For NiGe (Pnma), which biaxial strain in the (001) plane brings the density to 7.997 g/cm³, within 0.010 g/cm³? Each trial is a vdW-DF-C09 calculation in SIESTA. The available settings are 0, +1, +2 and +3 %. There are no runs at any other setting.

At 0 %, the result is 8.139 g/cm³. We know that stretching a crystal usually lowers its density. With the current value too high, that points to +2 %, and the run there gives 8.001 g/cm³. That meets the target of 7.997 g/cm³ within the tolerance, which ends the search.